**In-plane stress of Si4GeSnC4 (P3m1) as a function of biaxial strain in the (11-20) plane**

The aim of this series of runs is to find the biaxial strain in the (11-20) plane at which the in-plane stress of Si4GeSnC4 (P3m1) reaches -5.3 GPa, within 0.5 GPa. Each run is a PBE calculation in GPAW. Because runs are possible only at -1.6, -0.8, +0.8 and +1.6 %, any setting outside this list lies beyond what the data set can address.

At -0.8 %, the starting point, the calculation yields -2.7 GPa. The result up to here was too high. Given that more stretching needs more tensile stress, the appropriate next setting was -1.6 %, and it gave -5.0 GPa. With this the search was complete, since the result is within the tolerance.